The task is to find, among 13 films that contain silicon, one with an ionisation energy of 6.289 eV, within 0.100 eV. Candidates are calculated one by one with PBEsol in GPAW.

We start from known values. Earlier calculations give the following band gap for the candidates:

| candidate | crystal structure | film | band gap (eV) |
|---|---|---|---|
| Si2Ge(100) | C2/m | 5.8 Å, H-capped | 1.397 |
| ZnSiN2(11-20) | R3m | 7.6 Å | 1.256 |
| MgSiAs2(11-20) | P3m1 | 4.0 Å | 1.322 |
| Si3GeSn2(11-20) | P3m1 | 6.1 Å, H-capped | 1.320 |
| TiSi3C4(11-20) | P3m1 | 7.8 Å | 0.739 |
| ZrSiO4(110) | F-43m | 11.7 Å | 1.193 |
| ZnSiS3(010) | Cc | 5.6 Å | 1.669 |
| SiGeO4(010) | Pmn2_1 | 8.7 Å | 3.131 |
| ZnSiP2(11-20) | R3m | 3.8 Å | 1.512 |
| SnSiO4(100) | I-4 | 13.1 Å | 2.546 |
| SiGe5C6(10-10) | P31m | 9.5 Å | 0.361 |
| Si2GeC(100) | Pmn2_1 | 6.5 Å | 0.482 |
| MgSiO3(001) | C2/m | 22.1 Å | 2.859 |

The choice rests on earlier results for films that contain silicon. In these, the band gap and the ionisation energy mostly rise together.

Start with Si2Ge(100). Result: 4.814 eV. The last result is too low. So a crystal with a larger band gap is next: SnSiO4(100), with 2.546 eV. It gives 8.086 eV. By a linear estimate the target lies at a band gap near 1.915 eV. Among those left, ZnSiS3(010) is closest (1.669 eV). Its result: 6.359 eV. The result is within the tolerance. The search ends with this crystal.